Calculations with PBEsol in Quantum ESPRESSO 7.5 are used to determine the pressure at which LaCuS2 (P2_1/c) has an effective hole mass of 0.448 mₑ, within 0.004 mₑ. Runs can be carried out at 0, 4, 8 and 16 GPa, and at no other settings.

At 4 GPa, the initial calculation yields 0.421 mₑ. With the result below the target and no direction yet known, a second run at 16 GPa is needed. It gives 0.360 mₑ. From a straight line through the latest two points, the target is expected at about -1.3 GPa. The next run therefore uses 0 GPa, the closest available setting, and yields 0.449 mₑ. With this value inside the tolerance, no further runs are needed.